## Looking through films that contain tantalum for the right density of states near the Fermi level

We had 13 films that contain tantalum and wanted one with a density of states near the Fermi level of 0.517 states/eV per atom, give or take 0.020 states/eV per atom. Each candidate took its own PBEsol calculation in the unnamed code, one after the other.

Earlier calculations had already given us the mean nearest-neighbour distance of all the candidates. They are listed here.

| candidate | crystal structure | film | mean nearest-neighbour distance (Å) |
|---|---|---|---|
| TaMo2(100) | Fmmm | 9.5 Å | 2.63 |
| Ta8Au(001) | I4/mmm | 5.1 Å | 2.70 |
| TiTaAlSi3(110) | – | 8 Å, Al at the surface | 2.53 |
| Ti2Ta2NbSi2Ge2(001) | – | 13 Å, Ti at the surface | 2.60 |
| ZrTaCu(100) | I4mm | 7.2 Å | 2.71 |
| Ta3Mo9C4N8(10-10) | – | 7 Å, C at the surface | 2.10 |
| Ta8Pd(100) | – | 10 Å, Ta at the surface | 2.75 |
| Ta2V3CN4(110) | I4/mmm | 8.4 Å | 2.03 |
| Ta2Nb3VC3(11-20) | – | 9 Å, V at the surface | 2.09 |
| TaWMoP3(010) | Amm2 | 8.1 Å | 2.43 |
| TiTaAl2Ag4(110) | – | 8 Å, Ta at the surface | 2.67 |
| Ta7Ge2C5(11-20) | – | 11 Å, Ge at the surface | 2.28 |
| TaWMo(100) | Fmm2 | 7.9 Å | 2.60 |

Earlier results for films that contain tantalum showed that those with a larger mean nearest-neighbour distance mostly had a higher density of states near the Fermi level. We used that to guide the choice.

First up was TiTaAl2Ag4(110). Its density of states near the Fermi level was 0.648 states/eV per atom. That was too high, so the next crystal had a smaller mean nearest-neighbour distance. It was Ti2Ta2NbSi2Ge2(001), with 2.60 Å, and it gave 0.950 states/eV per atom. For Ti2Ta2NbSi2Ge2(001) the value went the wrong way, which showed that mean nearest-neighbour distance did not tell the whole story. The search continued. To bring the value down, the next pick had a smaller mean nearest-neighbour distance. It was Ta3Mo9C4N8(10-10), whose mean nearest-neighbour distance was 2.10 Å, and the result was 0.518 states/eV per atom. That matched 0.517 states/eV per atom, which made this the crystal we had been after.